# Locating the thickness of a film with (10-10) faces at which Sn2PbS3 (P-3m1) reached the desired mean nearest-neighbour distance

We sought the thickness of a film with (10-10) faces at which Sn2PbS3 (P-3m1) had a mean nearest-neighbour distance of 2.647 Å, within 0.006 Å, and answered the question with PET-MAD-S 1.6 in UPET. Calculations could be performed at 3.6, 7.2, 10.8 and 14.5 Å, and at these settings alone.

At 3.6 Å, the first calculation yielded 2.542 Å. A value that was too low came from the first run, which had used the outermost setting. This left settings on a single side, and the run with 10.8 Å that came next gave 2.668 Å.

The target lay between the results at 3.6 Å and 10.8 Å, so the next run was made at 7.2 Å, between the two. It gave 2.647 Å. With this value inside the tolerance, the search was complete after three runs.